Target: a density of states near the Fermi level of 0.375 states/eV per atom within 0.010 states/eV per atom for ZrHfTiN3 (P3m1). Variable: thickness of a film with (11-20) faces. Calculations: r2SCAN, the unnamed code. The admissible settings are 4.7, 6.3, 7.8 and 9.4 Å, and no others.

Starting at 6.3 Å: 0.486 states/eV per atom.

The result exceeds the target. To find the direction, a second run is made at 9.4 Å, giving 0.378 states/eV per atom. The result lies within the tolerance around the target 0.375 states/eV per atom. The search stops after two runs.